The goal is to find, among 13 crystals that contain sulfur, a crystal with a density of 4.94 g/cm³. A deviation of 0.20 g/cm³ is accepted. The density of each candidate is computed separately with PBEsol+D3 in GPAW.

The following table gives the mean atomic mass of all candidates. These values were available before the search.

```
candidate     structure  mean atomic mass (u)
TaS2          CdI2 type                    82
PtS2          CdI2 type                    86
Zn2SeS            P-4m2                    60
MgS3               Pmm2                    30
MgCdS2           P4/mmm                    50
HfS2          CdI2 type                    81
WSeS              P-3m1                    98
ZnS            wurtzite                    49
TaSeS              P3m1                    97
Na2S       antifluorite                    26
PtS            P4_2/mmc                   114
SnSeS              P3m1                    77
Cd2SeS             P3m1                    84
```

Earlier results for crystals that contain sulfur show that those with a higher mean atomic mass mostly have a higher density. This trend guides the choice of candidates.

The search begins with MgCdS2, which gives a density of 4.53 g/cm³. The target is higher than this result. A candidate with a higher mean atomic mass is therefore chosen. Zn2SeS, at 60 u, gives 4.98 g/cm³. The tolerance is met by this crystal. The search took two runs in total.